**Finding the pressure at which Ga3AlAs4 (P3m1) has the required lattice parameter a**

For Ga3AlAs4 (P3m1), the pressure that gives a lattice parameter a of 3.988 Å, within 0.004 Å, is sought here with GFN1-xTB in tblite. Calculations can be carried out only at the following settings: 0, 1, 2, 3 and 4 GPa.

At 0 GPa, the first run gives 4.033 Å. At this stage the value is too high. Given that pressure usually shortens the lattice parameters, 1 GPa is the setting to try next, and it gives 4.011 Å. Drawing a straight line through the last two results points to about 2.0 GPa. At 2 GPa, the nearest setting available, the result is 3.990 Å. The search is complete, since this value is within the tolerance.